The volume per atom of crystals that contain caesium: a targeted search

Which of 10 crystals that contain caesium has a volume per atom of 18.5 Å³, within 1.0 Å³? The volume per atom was calculated for one candidate at a time with PBE in Quantum ESPRESSO 7.5.

The known mean atomic masses of the candidates are as follows.

| candidate | structure | mean atomic mass (u) |
|---|---|---|
| CsLiTa2O6 | Amm2 | 59.8 |
| Cs2TiAgF6 | Fm-3m | 53.6 |
| Cs2AuPtH6 | Fm-3m | 66.4 |
| CsRbF2 | P4/mmm | 64.1 |
| Cs2AgSbI6 | P4/mmm | 125.7 |
| CsHfCuN2 | P-4m2 | 80.6 |
| CsBiF6 | R-3 | 57.0 |
| CsK3F4 | Pm-3m | 40.8 |
| Cs4BaBr6 | R-3c | 104.4 |
| Cs6IClO2 | P-6m2 | 99.2 |

Within crystals that contain caesium, the mean atomic mass and the volume per atom have mostly risen together in earlier results, those with a higher mean atomic mass having a larger volume per atom. The next candidate is chosen accordingly.

1. For Cs4BaBr6, the first candidate, the calculated volume per atom is 47.6 Å³.
2. The next candidate is Cs2TiAgF6, selected for its lower mean atomic mass of 53.6 u, since the previous value was too high. Its result is 18.6 Å³.

This is the crystal that was looked for, and the search concludes after two runs.